The share of Ga replaced by Al at which ScGaO3 (R32) reaches a target density

The question here is which share of Ga replaced by Al sets the density of ScGaO3 (R32) to 4.585 g/cm³, within 0.060 g/cm³, and we answer it with PBEsol calculations in Quantum ESPRESSO 7.5. Calculations are possible at 0, 25, 50, 75 and 100 % and at no intermediate or further settings.

Our first run uses 0 % and returns 5.077 g/cm³. A first result above the target at the outermost setting leaves only one direction open. The search therefore turns to 25 % and finds 4.814 g/cm³. Drawing a straight line through the last two results, we expect the target at about 47 %. The nearest setting, 50 %, yields 4.545 g/cm³. The value falls within the tolerance, and the search concludes here.